### Picking one of the crystals of space group R-3m by its Fermi velocity

We search 8 crystals of space group R-3m for a Fermi velocity of 3.7 ×10⁵ m/s, allowing 0.2 ×10⁵ m/s either way. One candidate at a time, the Fermi velocity is calculated with RPBE in SIESTA. The structures used here come from an earlier relaxation with PBE. The mean atomic mass of the candidates is already available and is listed here.

| candidate | mean atomic mass (u) |
|---|---|
| ScVC2 | 30.0 |
| TaWC2 | 97.2 |
| In2TeC | 92.3 |
| InPb | 161.0 |
| TaVC2 | 64.0 |
| Nb2SiC | 56.5 |
| TaMoC2 | 75.2 |
| CoPdO2 | 49.3 |

For crystals of space group R-3m, earlier results point to a simple trend: the mean atomic mass and the Fermi velocity tend to rise together, so a higher mean atomic mass mostly means a higher Fermi velocity. That trend guides our choice.

1. Our first calculation is for Nb2SiC, with a result of 4.7 ×10⁵ m/s.
2. Too high. The next candidate should have a lower mean atomic mass, so we pick CoPdO2, with 49.3 u, and get 3.8 ×10⁵ m/s.

That does it: CoPdO2 gives 3.8 ×10⁵ m/s, close enough to 3.7 ×10⁵ m/s, and we needed two runs.